### The share of Ca replaced by Sr at which Ca3AsBr3 (Pm-3m) reaches a set lattice parameter a

At which share of Ca replaced by Sr does the lattice parameter a of Ca3AsBr3 (Pm-3m) come to 6.25 Å, within 0.02 Å? The search answers this with r2SCAN calculations in VASP. Calculations are available only at 0, 33.3, 66.7 and 100 %.

The first run is at 0 %. It gives 5.93 Å.

A value that is too low came from the first run. That run used a setting at the end of the range. The remaining candidates all lie on one side. 66.7 % comes next. The result is 6.16 Å.

The straight line through the last two points gives 93 %. The nearest possible setting is 100 %. There the value is 6.26 Å.

This value is close enough to the target. The search is complete.